We search 14 crystals that contain gallium for one with an effective hole mass of 0.647 mₑ within 0.030 mₑ, calculating effective hole mass with mBEEF in VASP 6.6.1 for one candidate at a time. For each candidate, the band gap is available from earlier calculations and is given in the table below.

| candidate | band gap (eV) |
|---|---|
| GaAg2BS4 (I-4) | 2.2 |
| LiGaSe2 (I-42d) | 2.8 |
| GaAgSnS4 (I-4) | 1.8 |
| LiGaSnS4 (I-4) | 2.8 |
| Al2GaP2N (Imm2) | 1.2 |
| GdGaO3 (cubic perovskite) | 2.3 |
| AgGaS2 (I-42d) | 1.6 |
| Ga2GeS (I-42d) | 1.1 |
| Ga2GeSe (I-42d) | 0.7 |
| LiGaSeS (I2_12_12_1) | 3.3 |
| GaAg2BSe2S2 (C2) | 1.8 |
| Al2GaSbP2 (Imm2) | 1.2 |
| GaAg2BSe4 (I-4) | 1.3 |
| NaGaSnS4 (I-4) | 3.0 |

The selection is guided by earlier results for crystals that contain gallium: in these, band gap and effective hole mass mostly increase together. For LiGaSnS4, the first candidate, the calculated effective hole mass is 0.792 mₑ. Since the result is too high, the next candidate has a smaller band gap. GdGaO3, with 2.3 eV, gives 0.735 mₑ. Assuming a straight line through the last two results, the target lies at a band gap of about 1.5 eV. AgGaS2 (1.6 eV) is closest and yields 0.630 mₑ. With this result, the crystal matching the target of 0.647 mₑ is found.